Ionisation energy of GeS (single layer) as a function of biaxial strain in its plane

At which biaxial strain in its plane does the ionisation energy of GeS (single layer) come to 5.137 eV, within 0.010 eV? I used PBE calculations in GPAW 26.7.0 to find out. I can only run the calculation at the following settings: -2, -1, 0, +1 and +2 %.

A first calculation at -1 % gives 4.932 eV.

Too low, but from one run alone I could not tell which way to move. A second run at +1 % gives 5.130 eV. The result meets the target of 5.137 eV within the tolerance, so the search ends after two runs.